Finding the pressure that gives Y (hcp) a chosen shortest interatomic distance

Target: a shortest interatomic distance of 3.618 Å ± 0.010 Å for Y (hcp). Setting varied: pressure. Method: r2SCAN, run in the unnamed plane-wave code. The accessible settings are limited to -2, -1, 0, 3, 7, 15, 30, 50, 75 and 100 GPa.

A first run at 0 GPa yields 3.555 Å. The result so far is too low. As pressure usually brings the atoms closer together, the search moves to -1 GPa, which yields 3.587 Å.

The last two runs give a linear estimate of about -2.0 GPa. At -2 GPa, the nearest available setting, the result is 3.623 Å. The target 3.618 Å is met within the tolerance, and the search ends.